Among 9 crystals of three elements, which one has a density of 2.44 g/cm³, to within 0.10 g/cm³? Candidates are calculated one after the other with PBE in the unnamed plane-wave code.

Each candidate is listed below together with its mean atomic mass, which is already known.

```
candidate         structure  mean atomic mass (u)
MgZn5S6                P31m                  45.3
CsHS                   I4/m                  55.3
CsRuSe3    cubic perovskite                  94.2
HfTeSe5               P-6m2                 100.1
Zr2Al3N5             I4/mmm                  33.3
ZrAl3N4              P4/mmm                  28.5
Ge2Sb2Te5             P-3m1                 114.1
Na3AlO3                 P-1                  20.6
Ti5AlN6              P4/mmm                  29.2
```

Among crystals of three elements, a higher mean atomic mass has mostly been found together with a higher density in earlier results, and the search is directed accordingly.

For Zr2Al3N5, the first crystal considered, the calculation gives 5.29 g/cm³. Being above the target, this result points to a crystal with a lower mean atomic mass. Na3AlO3, whose mean atomic mass is 20.6 u, gives 2.44 g/cm³. This crystal is therefore the one sought, and the search ends after two runs.